Which of these 15 crystals that contain carbon has a mean nearest-neighbour distance of 1.86 Å, to within 0.02 Å? To find out, we calculate the mean nearest-neighbour distance for one candidate at a time, using PET-MAD-S 1.6 in UPET.

Before we start, it helps to look at the known mean atomic mass of each candidate, listed below.

\begin{tabular}{lrr}
\hline
candidate & structure & mean atomic mass (u) \\
\hline
Si6Ge3Pb2C5 & P3m1 & 53.80 \\
Nb2Mo2CN3 & P3m1 & 53.97 \\
SiPbC2 & P6\_3mc & 64.83 \\
Hf2Nb2Mo2C5 & Cm & 72.25 \\
TiCrAlC & P-3m1 & 34.71 \\
Mg2CdC3N6 & C2/m & 23.42 \\
GePb2C & Pmn2\_1 & 124.76 \\
Si7C5 & Cm & 21.39 \\
WC2 & P6\_222 & 69.29 \\
Ti3Al2Mo3C4 & P-3m1 & 44.45 \\
W2MoSiC2 & Amm2 & 85.96 \\
Si2GeSnC2 & I-4m2 & 45.26 \\
Nb2C & CdI2 type & 65.94 \\
ZrHf2CN2 & Pm & 81.37 \\
TaNb2C3 & Cm & 67.13 \\
\hline
\end{tabular}

Earlier results for crystals that contain carbon show that those with a higher mean atomic mass mostly have a larger mean nearest-neighbour distance as well. We can use this to guide our choice among the candidates. We begin the search with ZrHf2CN2. The result is 2.27 Å. Since the value exceeds the target, the next candidate should have a lower mean atomic mass. The calculation for TiCrAlC, whose mean atomic mass is 34.71 u, gives 2.19 Å. To bring the value down, a crystal with a lower mean atomic mass is needed. Si7C5, with a mean atomic mass of 21.39 u, gives 1.87 Å. That is within the tolerance, which means we have found the crystal we wanted.